# Searching selenium-doped crystals for a given change in volume per atom

Which of 12 selenium-doped crystals has a change in volume per atom of 2.240 %, to within 0.200 %? We calculate the change in volume per atom for one candidate at a time, using r2SCAN in the unnamed code.

We start from what earlier calculations have already established, namely the distance to the site's neighbours of each candidate, given in the table that follows.

| candidate | crystal structure | defect | mean distance to neighbours (Å) |
|---|---|---|---|
| Ta2F | Fmmm | Se-doped, cell of 36 atoms | 2.39 |
| Nb3AsP2 | C2 | Se-doped, cell of 36 atoms | 2.61 |
| Ba3ZnN2O | P4/mmm | Se-doped, cell of 28 atoms | 2.22 |
| CdSiP2 | I-42d | Se-doped, cell of 32 atoms | 2.51 |
| AlGa3Sb2P2 | Cm | Se-doped, cell of 32 atoms | 2.59 |
| La3Au3Bi4 | I-43d | Se-doped, cell of 40 atoms | 2.95 |
| MgSiO3 | Pnma | Se-doped, cell of 40 atoms | 2.28 |
| Ba2LaRuO6 | P-1 | Se-doped, cell of 40 atoms | 2.40 |
| CdAs2 | I4_122 | Se-doped, cell of 24 atoms | 2.69 |
| ZnTe | P6_422 | Se-doped, cell of 24 atoms | 2.55 |
| BaN2 | C2/c | Se-doped, cell of 24 atoms | 1.82 |
| AlAgO2 | R-3m | Se-doped, cell of 52 atoms | 2.35 |

Earlier results for selenium-doped crystals show that distance to the site's neighbours and change in volume per atom mostly move in opposite directions, so that a larger distance to the site's neighbours tends to go with a smaller value of change in volume per atom. We use this to guide the choice among the candidates.

The first candidate is Se-doped Ba3ZnN2O, and its change in volume per atom comes out as 4.665 %. Since the result is too high, we choose Se-doped CdSiP2, whose distance to the site's neighbours of 2.51 Å is larger. The calculation gives 2.362 %. This is the crystal we were looking for, and it took two runs to find it.